### Finding the share of Ge replaced by Si that gives GeO2 (rutile) the desired transverse speed of sound

Calculations with PET-OMAD-S in UPET 0.3.1 were used to determine at which share of Ge replaced by Si the transverse speed of sound of GeO2 (rutile) comes to 4.6 km/s, within 0.1 km/s. Runs are available at 0, 25, 50, 75 and 100 % and at no other settings, which means the setting in question can only be one of these.

The search begins at 100 %, where the result is 6.9 km/s.
With the first run placed at an extreme setting and its result too high, the remaining choices all lay on one side of it. The search therefore continued with 75 %, and the result there was 6.2 km/s.
A straight line through the last two runs reaches the target at about 18 %, so the nearest available setting, 25 %, is taken next and gives 4.9 km/s.
The change went the right way but fell short, and a run further along, at 0 %, yields 4.6 km/s.
Since the value is within the tolerance, the search ends at this run, having used four runs in total.